## Tuning the density of GeO2 (rutile) through the pressure

We searched for the pressure that gave GeO2 (rutile) a density of 6.45 g/cm³, within 0.01 g/cm³. The calculations used PET-OMAD-S in UPET. We could run the calculations at 0, 4, 8 and 12 GPa and at no other settings.

We started at 0 GPa. The result was 6.15 g/cm³. The current value was too low. The next step followed from the fact that pressure raises the density. We chose 8 GPa. It gave 6.36 g/cm³. A straight line through the last two runs reached the target at about 11.4 GPa. The nearest available setting was 12 GPa. It gave 6.45 g/cm³. That met the tolerance. The search was over after three runs.